# On the dependence of the volume per atom of Hf3Si3N8 (R3) on biaxial strain in the (0001) plane

The aim is to find, by calculation with PET-OMAD-S in UPET, the biaxial strain in the (0001) plane for which the volume per atom of Hf3Si3N8 (R3) equals 12.05 Å³ within 0.03 Å³. Calculations are available at 0, +1.5, +3 and +4.5 % and at no other settings.

At 0 %, the starting point, the result is 11.56 Å³.

It is known that stretching a crystal usually gives it more volume. Given a value that is too low, the search turns to +3 %, where the result is 12.06 Å³.

Here the result agrees with the target of 12.05 Å³ to within the tolerance, and the search closes after two runs.